Which of 9 crystals that contain tungsten has a density of 7.392 g/cm³, within 0.200 g/cm³? We calculate the density one candidate at a time with SevenNet-l3i5 in SevenNet 0.13.0. Each candidate's mean atomic mass is already available, as shown below.

| candidate | structure | mean atomic mass (u) |
|---|---|---|
| Zr2VWO8 | Cmmm | 45.44 |
| HfWO5 | Pm | 63.19 |
| V2W3C2N3 | Pm | 71.94 |
| Zn6WTeN8 | Pm | 50.99 |
| WO3 | P4/ncc | 57.96 |
| CsLiWO4 | F-43m | 55.38 |
| W2SiGeO8 | Cmm2 | 49.70 |
| NbWSi4 | C2/m | 64.85 |
| WMoC | R3m | 97.27 |

We are guided by a trend from earlier results for crystals that contain tungsten: a higher mean atomic mass mostly comes with a higher density. We start with WMoC, which gives 12.648 g/cm³. The result is above the target. Next is NbWSi4, with a lower mean atomic mass of 64.85 u, giving 7.538 g/cm³. The search ends here, since this crystal is the one that matches 7.392 g/cm³.